## Matching a target mean nearest-neighbour distance within crystals of three elements

We search 11 crystals of three elements for a mean nearest-neighbour distance of 2.21 Å, within 0.03 Å, with one PBE calculation in VASP per candidate. Known values of mean atomic mass for the candidates are given below.

| candidate | structure | mean atomic mass (u) |
|---|---|---|
| ZrWO4 | Pc | 56.51 |
| Pb5SeS4 | Immm | 124.32 |
| TiCu2Au | F-43m | 92.98 |
| Sn4Te3Se | Pm-3m | 117.08 |
| CoCu3Au2 | P2/m | 107.25 |
| Si4Ge5Sn | Cm | 59.42 |
| MgBeS4 | P2_1/c | 26.93 |
| K2SnCl6 | P4/mnc | 45.51 |
| In4AsN3 | Pmm2 | 72.03 |
| SrZn2N2 | P-3m1 | 49.28 |
| TiNbSi4 | F222 | 42.19 |

Since earlier results for crystals of three elements show that a higher mean atomic mass mostly goes with a larger mean nearest-neighbour distance, the choice follows this trend.

1. TiCu2Au comes first and gives 2.67 Å.
2. Being too high, the result calls for a lower mean atomic mass. SrZn2N2, with 49.28 u, gives 2.26 Å.
3. Linearly, the last two results point to a mean atomic mass of about 43.95 u. Among the remaining candidates, K2SnCl6 (45.51 u) is closest. It gives 2.66 Å.
4. The result for K2SnCl6 moved away from the target, against the rule of thumb, so the mean atomic mass is not all that counts. The search continues. A lower mean atomic mass should lower the result, so MgBeS4 (26.93 u) is calculated next, giving 2.21 Å.

The search therefore ends here, with this crystal as the one sought.